We want a crystal with a density of states near the Fermi level of 0.618 states/eV per atom, to within 0.030 states/eV per atom, from a list of 9 films that contain nickel. The calculations, with PBE in GPAW, go one candidate at a time. Previous calculations have established the mean nearest-neighbour distance of every candidate. These values are collected in the following table.

```
candidate,crystal structure,film,mean nearest-neighbour distance (Å)
NiGe(010),Pmmn,8.4 Å,2.384
CoNiW2(110),Pmmm,4.3 Å,2.497
TaAlNiRu(110),P4mm,4.3 Å,2.503
Ni2SiGe(100),Pmn2_1,6.8 Å,2.295
MnAlNiPd(110),P4mm,8.3 Å,2.490
Al2NiCuAg(001),–,"9 Å, Ni at the surface",2.422
NiPdBi2(10-10),P-3m1,3.7 Å,2.695
NiPdGe2(010),P2_1/m,3.6 Å,2.368
CoNiSi4(11-20),R-3m,5.7 Å,2.319
```

In earlier results for films that contain nickel, the mean nearest-neighbour distance and the density of states near the Fermi level have mostly risen together, so that a larger mean nearest-neighbour distance meant a higher density of states near the Fermi level. The search follows this trend. We start with CoNiSi4(11-20). Its density of states near the Fermi level is 0.587 states/eV per atom. The last result lies below the target, which calls for a larger mean nearest-neighbour distance. The candidate NiPdGe2(010), at 2.368 Å, yields 0.623 states/eV per atom. That result lies within the tolerance, which makes this crystal the one being sought. The search ends after two runs.